Lattice parameter c of crystals of space group I4/mcm that contain oxygen: search for a target value

Calculations with HSE06 in VASP 6.6.1 were made, one candidate at a time, to find which of 10 crystals of space group I4/mcm that contain oxygen had a lattice parameter c of 7.641 Å within 0.020 Å.

The mean atomic mass of each candidate was already known and is listed below.

```
candidate,mean atomic mass (u)
ZrZnO3,41
CaTiO3,27
SrSnO3,51
SrTiO3,37
CaZrO3,36
CdTiO3,42
SrHfO3,63
CaSnO3,41
TiZnO3,32
SrZrO3,45
```

Previous results for crystals of space group I4/mcm that contain oxygen indicated that the lattice parameter c mostly rose with the mean atomic mass, those with a higher mean atomic mass having a larger lattice parameter c. The search followed this. SrHfO3 came first and gave a lattice parameter c of 8.254 Å. The value was above the target. A lower mean atomic mass was needed, and CdTiO3, at 42 u, gave 7.641 Å. This one fell within the tolerance and was taken as the result of the search for 7.641 Å.